The task is to find a pressure for SrIBr (P4/nmm). At that pressure, the mean nearest-neighbour distance should be 3.3011 Å, within 0.0030 Å. Calculations with LAK in VASP answer this. The settings at which a calculation may be performed are restricted to 0, 0.5, 1 and 1.5 GPa.

The search begins at 0 GPa. There the value is 3.3453 Å. So far the result was too high. It is known that pressure usually brings the atoms closer together. That pointed to 0.5 GPa as the next setting. The run gave 3.3259 Å. The last two runs give a straight line. That line hits the target at roughly 1.14 GPa. So the next run is at 1 GPa. It yields 3.3083 Å. The direction was right. The step was too short. So 1.5 GPa is next, and it gives 3.2919 Å. Result: no setting fits. The neighbours 1 GPa and 1.5 GPa straddle the target of 3.3011 Å. Both miss it by more than the tolerance. The closer value is 3.3083 Å, for 1 GPa. A straight line between the two results reaches the target at about 1.22 GPa.